Goal: a transverse speed of sound of 2.25 km/s, within 0.05 km/s. Candidates: 12 crystals that contain indium. Method: GFN1-xTB in tblite, one candidate per run. The table below gives the mean atomic mass of all candidates. These values are known beforehand.

\begin{tabular}{lr}
\hline
candidate & mean atomic mass (u) \\
\hline
GaIn5P6 (P3m1) & 69 \\
AlInP2 (Cm) & 51 \\
GaInAsP (Pmm2) & 73 \\
Al3GaIn2P6 (P31m) & 47 \\
In4AsP3 (R-3m) & 78 \\
InP (wurtzite) & 73 \\
Ga5InP6 (Cm) & 54 \\
In8As5P3 (P2) & 87 \\
In2AsP (C2) & 84 \\
Al4GaInAs2P4 (C2) & 47 \\
Ga3InAsP3 (P3m1) & 61 \\
In3AsP2 (Cm) & 80 \\
\hline
\end{tabular}

For crystals that contain indium, a higher mean atomic mass mostly means a lower transverse speed of sound. We use this to choose the next candidate.

The first candidate is In8As5P3. Its transverse speed of sound comes out at 1.84 km/s. Since the result is too low, we choose a crystal with a lower mean atomic mass. This is GaInAsP, at 73 u. Its result is 2.27 km/s. So this is the crystal we were looking for.